Searching crystals that contain nickel for a chosen volume per atom

Our goal is a volume per atom of 12.34 Å³, within 0.20 Å³, among 13 crystals that contain nickel. We compute the volume per atom of one candidate after another with LDA in the unnamed plane-wave code. We already know the mean atomic mass of every candidate, as the table shows.

| candidate | structure | mean atomic mass (u) |
|---|---|---|
| Co4Ni3Cu | Pmmm | 59.4 |
| NiAu3 | C2/m | 162.4 |
| FeNiPt2 | P4/mmm | 126.2 |
| Co3Ni4Si4 | P3m1 | 47.6 |
| Co3Ni4Sn4 | P3m1 | 80.6 |
| CoNiCuPt | Pmmm | 94.1 |
| MnNiSi | P6_3/mmc | 47.2 |
| NiCu2Au | P2/m | 95.7 |
| FeNi | P4/mmm | 57.3 |
| Ni4PtRuSi6 | I-42m | 58.3 |
| Nb3Co2NiSi3 | P3m1 | 59.9 |
| FeNiPt2Si2 | R-3m | 93.5 |
| TiNi5 | F-43m | 56.9 |

Among crystals that contain nickel, a higher mean atomic mass mostly goes with a larger volume per atom, according to earlier results. This guides our next pick.

We begin the search with NiAu3 and obtain 15.08 Å³. That is too high, so we turn to a crystal with a lower mean atomic mass: NiCu2Au, with 95.7 u. It gives 12.24 Å³. The result lies within the tolerance of the target, which makes this the crystal we seek.